The question is which of 12 crystals of space group P3m1 has a maximum zone-centre phonon frequency without LO shift within 20 cm⁻¹ of 534 cm⁻¹. Calculations with PET-OMAD-S in UPET are made for one candidate after another.

The mean atomic mass of each candidate is already known and listed below.

| candidate | mean atomic mass (u) |
|---|---|
| Y2AlInN4 | 46.96 |
| ZrNbCN | 52.54 |
| Si3Ge4Pb | 72.75 |
| ZnPbSeS | 95.90 |
| Al2InSb2As | 81.20 |
| InBPN | 42.65 |
| ZrSi7C8 | 23.99 |
| AgInTe2 | 119.47 |
| Al2BSb3 | 71.68 |
| HfMoAsC | 90.34 |
| TaMoN | 96.97 |
| Ti3Ge2SnC2 | 53.95 |

Earlier results for crystals of space group P3m1 show that those with a higher mean atomic mass mostly have a lower maximum zone-centre phonon frequency without LO shift. This guides the choice of candidates. The first candidate, Ti3Ge2SnC2, gives 712 cm⁻¹. Since the result is too high, Si3Ge4Pb is chosen next for its higher mean atomic mass of 72.75 u. It yields 376 cm⁻¹. A straight line through the last two points indicates a mean atomic mass of about 63.91 u, and Al2BSb3, whose mean atomic mass of 71.68 u is the nearest among the rest, returns 540 cm⁻¹. With this result, the target of 534 cm⁻¹ is met within the tolerance. The crystal sought has thus been found.